Search for YCrO3 (Pnma): at what biaxial strain in the (100) plane is the mean nearest-neighbour distance equal to 2.0555 Å, within 0.0020 Å? Each run is a MACE-MPA-0+D3(BJ) calculation in MACE. Runs are available only at -2, -1, 0, +1 and +2 %.

The search starts at +2 %. The result is 2.0728 Å. Current value: too high. It is known that stretching a crystal usually moves its atoms apart. That points to +1 %, which gives 2.0648 Å. A straight line through the last two runs reaches the target at about -0.2 %. The nearest setting available is 0 %. It gives 2.0568 Å. This is within the tolerance. The search ends.